### The pressure at which Si2SnO6 (C2) attains a chosen lattice parameter c

The aim here is to find the pressure at which Si2SnO6 (C2) has a lattice parameter c of 5.58 Å to within 0.01 Å. We address this with PBE in VASP. Runs are available at 0, 3, 6 and 9 GPa and at no other settings.

Beginning at 0 GPa, we find 5.77 Å. The value so far is too high. Since pressure usually shortens the lattice parameters, the next run moved to 3 GPa, which gave 5.65 Å. Following a straight line through the two most recent runs, we expect the target around 4.8 GPa. At 6 GPa, the nearest available setting, we obtain 5.58 Å. This is within the tolerance of the target value, so the search ends here after three runs.